This search determined the thickness of a film with (10-10) faces at which the mean nearest-neighbour distance of CdTe (wurtzite) equalled 2.826 Å within 0.002 Å, using MACE-MPA-0 in MACE. At no setting other than 4, 8.1, 12.1 and 16.2 Å was a run possible.

At 8.1 Å, the starting point, the result was 2.807 Å. The result fell short of the target, but one run alone did not indicate the direction. A second run at 12.1 Å gave 2.826 Å. This lay within the tolerance, and no further settings were tried.